We wanted to find the biaxial strain in the (0001) plane at which GaInN2 (P3m1) had a volume per atom of 13.15 Å³, give or take 0.03 Å³. For that we ran PBEsol in Quantum ESPRESSO. Only the settings -3, -2, -1 and 0 % are admissible for the calculations.

At 0 %, the starting point, the calculation gave 13.35 Å³. At this point the value was too high. We knew that stretching a crystal usually gives it more volume, so we moved to -1 %, which gave 13.17 Å³. This was close enough to 13.15 Å³, so no further runs were needed.